# Search for a given formation energy among crystals of space group Im-3

The search looked for a formation energy of -0.16 eV/atom, within 0.03 eV/atom, among 15 crystals of space group Im-3. Each candidate was calculated in turn in VASP at the PBE level. The volume per atom of each candidate, known from earlier calculations, was as follows.

| candidate | volume per atom (Å³) |
|---|---|
| SrFe4Sb12 | 23.04 |
| HoCo4Sb12 | 22.87 |
| HoMn4As12 | 17.84 |
| NaCo4Sb12 | 22.71 |
| LaFe4As12 | 17.19 |
| LaFe4P12 | 14.08 |
| DyMn4Sb12 | 23.80 |
| LaCo4Sb12 | 23.01 |
| ErNi4As12 | 17.96 |
| DyNi4P12 | 14.51 |
| ErFe4As12 | 16.99 |
| Nd12Mn6Ga | 26.49 |
| BaIn12Ni4 | 26.69 |
| Sm12Mn6Hg | 25.62 |
| LaRu4P12 | 15.66 |

The choice of candidates followed earlier results for crystals of space group Im-3, in which a larger volume per atom mostly came with a higher formation energy.

The first candidate was BaIn12Ni4, whose formation energy came out as -0.08 eV/atom. To bring the value down, Sm12Mn6Hg was calculated next, its volume per atom being 25.62 Å³ and thus smaller. The result was 0.10 eV/atom. Against expectation, Sm12Mn6Hg moved the result away from the target, showing that the volume per atom did not settle the matter. Since the value exceeded the target, the next candidate was NaCo4Sb12, with a smaller volume per atom of 22.71 Å³. Its result was -0.20 eV/atom. Taking a linear estimate through the two latest results, the target corresponded to a volume per atom of about 23.10 Å³. SrFe4Sb12 came nearest with 23.04 Å³ and gave -0.17 eV/atom. As this crystal met the target of -0.16 eV/atom, it was taken as the result of the search.